At which biaxial strain in the (0001) plane does the minimum direct gap of SnC (P6_3mc) come to 0.95 eV, within 0.02 eV? The question is addressed by calculations with mBJ, carried out in VASP 6.6.1. Before these calculations, all structures had been relaxed using PBE. Runs can be carried out at 0, +1.2, +2.4 and +3.6 %, and at no other settings.

For the first run, at 0 %, the value obtained is 1.24 eV. Because the opening run at the extreme end of the range already produced a value above the target, the search could move in one direction only. At +2.4 % the result was 0.95 eV. In total two runs were needed, as this result falls within the tolerance.